## Candidates from crystals that contain tin with a target effective hole mass

Candidates: 13 crystals that contain tin. Target: an effective hole mass of 2.21 mₑ, within 0.08 mₑ. Method GLLB-SC, code GPAW, one candidate per run. The crystal structures had been relaxed beforehand with PBE.

The minimum direct gap of each candidate is known from previous calculations:

| candidate | minimum direct gap (eV) |
|---|---|
| SnC (wurtzite) | 1.19 |
| Si2Ge3Sn (I-4m2) | 0.46 |
| ZnCdSn2O6 (R3) | 2.91 |
| SiSn3C4 (P-43m) | 2.42 |
| Hf3SnO8 (P4/mmm) | 3.69 |
| CdSnTeSe (Pmm2) | 1.37 |
| MgSnP2 (I-42d) | 2.41 |
| SnPbTeS (R3m) | 0.71 |
| TiSn3O8 (Immm) | 3.92 |
| GeSnO4 (P-42_1m) | 2.46 |
| ZrSn3S8 (R-3m) | 1.79 |
| Si4Ge5Sn (Cm) | 0.86 |
| Si2SnO6 (C222) | 6.17 |

Trend from earlier results, limited to crystals that contain tin: larger minimum direct gap, mostly larger effective hole mass. Candidates are picked accordingly.

The first candidate is Si4Ge5Sn, with a calculated effective hole mass of 0.12 mₑ. This is too low, so the next candidate has a larger minimum direct gap: TiSn3O8, with 3.92 eV. It gives 2.05 mₑ. The result falls short of the target. Next is a crystal with a larger minimum direct gap, Si2SnO6 (6.17 eV), which gives 2.23 mₑ. This is the crystal sought, and the search ends.